Among 11 crystals of space group P-3m1, a crystal with a minimum direct gap of 6.4 eV, within 0.2 eV, was sought. The minimum direct gap was calculated for one candidate at a time with PBE0@PBE in GPAW. Prior to these calculations, the crystal structures were relaxed with PBEsol. The following table lists the known mean atomic mass of each candidate.

| candidate | mean atomic mass (u) |
|---|---|
| SiGe | 50 |
| SrNb2Pb3O9 | 69 |
| ZnCd2F6 | 45 |
| Sr2MgH6 | 23 |
| Rb4PdPtC4 | 69 |
| Sr3Hf2SnO9 | 59 |
| SrMg2Sb2 | 76 |
| Ca2PbF6 | 45 |
| K3NaS2O8 | 24 |
| SrMg2Bi2 | 111 |
| SrMg2As2 | 57 |

For crystals of space group P-3m1, earlier results indicate that the minimum direct gap tends to be smaller when the mean atomic mass is higher. This was used to select the next candidate.

For K3NaS2O8, the first candidate, the calculated minimum direct gap is 8.3 eV.

This is above the target, so a crystal with a higher mean atomic mass was chosen next: ZnCd2F6, whose mean atomic mass is 45 u. It gives 6.5 eV.

The result matches the target of 6.4 eV within the tolerance, so this is the crystal sought.